Which of 13 crystals of space group P3m1 that contain palladium has a density of states near the Fermi level of 0.45 states/eV per atom, within 0.03 states/eV per atom? To find out, we calculate the density of states near the Fermi level of one candidate after another with PBEsol in GPAW. Earlier calculations provide the mean nearest-neighbour distance for every candidate, as summarised below.

| candidate | mean nearest-neighbour distance (Å) |
|---|---|
| InAuPdSb | 2.7434 |
| In2Ni2Pd | 2.5317 |
| CuAgPdSb | 2.6741 |
| InNiPdSn | 2.5651 |
| In2NiAuPd2 | 2.6766 |
| CuAgPdBi | 2.6955 |
| NiAuPd2 | 2.6276 |
| In3Au2Pd | 2.7412 |
| Co2Pd2SiGe | 2.3886 |
| InAu2Pd | 2.7599 |
| InAgAuPd | 2.6945 |
| NiAuPdGe | 2.5257 |
| InCoAgPd3 | 2.6463 |

Among crystals of space group P3m1 that contain palladium, a larger mean nearest-neighbour distance has mostly gone together with a lower density of states near the Fermi level in earlier results. The search uses this as a guide.

A first calculation, for In3Au2Pd, yields 0.31 states/eV per atom.

To bring the value up, we go to a smaller mean nearest-neighbour distance. The candidate CuAgPdBi, at 2.6955 Å, gives 0.38 states/eV per atom.

From a linear estimate through the last two results, the target lies near a mean nearest-neighbour distance of 2.6498 Å. The closest remaining candidate is InCoAgPd3, at 2.6463 Å, which gives 1.18 states/eV per atom.

A straight line through the last two results places the target at a mean nearest-neighbour distance of about 2.6912 Å. The closest remaining candidate is InAgAuPd (2.6945 Å), which gives 0.30 states/eV per atom.

Following a straight line through the last two results, the target should lie near a mean nearest-neighbour distance of 2.6863 Å. The closest remaining candidate, In2NiAuPd2 at 2.6766 Å, gives 0.44 states/eV per atom.

Since this is within the tolerance of the target, no further crystals need to be examined.